## Screening crystals that contain boron for a wanted minimum optical phonon frequency

The question for this entry: which of 11 crystals that contain boron has a minimum optical phonon frequency of 157.5 cm⁻¹, within 5.0 cm⁻¹? We calculate the minimum optical phonon frequency with LDA in CP2K, one candidate at a time. The following table collects the mean nearest-neighbour distance of the candidates from earlier calculations.

```
candidate         mean nearest-neighbour distance (Å)
GaBP2 (R3m)                                    2.0553
GaBN2 (R3m)                                    1.6405
InBSbAs (Pmm2)                                 2.2573
In3BSb4 (P-43m)                                2.5059
B3SbO6 (C2)                                    1.4318
AlBAsN (R3m)                                   1.7770
In2BSb3 (I-4m2)                                2.5730
AlB2AsP2 (I-4m2)                               2.0658
AlBAs2 (R3m)                                   2.1602
In4BAsP4 (Imm2)                                2.4074
GaBAs2 (R3m)                                   2.1563
```

Earlier results tell us that for crystals that contain boron, the minimum optical phonon frequency is mostly lower when the mean nearest-neighbour distance is larger. That guides the choice here. First up is InBSbAs, with a result of 44.2 cm⁻¹. To bring the value up we choose a smaller mean nearest-neighbour distance: GaBN2 has 1.6405 Å and gives 264.1 cm⁻¹. A straight line through the last two results puts the target at a mean nearest-neighbour distance of about 1.9395 Å. Of the candidates left, GaBP2 comes nearest (2.0553 Å), and it gives 127.3 cm⁻¹. Below target, so we go to AlBAsN, whose mean nearest-neighbour distance is smaller at 1.7770 Å. Result: 156.1 cm⁻¹. That is within the tolerance, so this is the crystal we were looking for.